# Tuning the band gap of HfTiPb2O6 (P4/mmm) by pressure

For HfTiPb2O6 (P4/mmm) I look for the pressure that brings the band gap to 3.50 eV within 0.01 eV. The runs are PBE0 calculations done in VASP 6.6.1. The structures used here had been relaxed beforehand with PBEsol, not with the method of the calculations themselves. Calculations can be done at 0, 5, 10, 15 and 20 GPa and at no other settings.

A first calculation at 0 GPa yields 3.54 eV. The first run used a setting at one end of the available range, and its result was too high. Only the settings on one side of it are left, so I run 5 GPa next. It gives 3.53 eV.

Drawing a straight line through the two latest results, I expect the target at roughly 20.0 GPa. The nearest setting I can use is 20 GPa. It gives 3.45 eV. A straight line through the last two runs reaches the target at about 10.6 GPa. The nearest setting available is 10 GPa, which gives 3.50 eV. With this value inside the tolerance, the search is complete after four runs.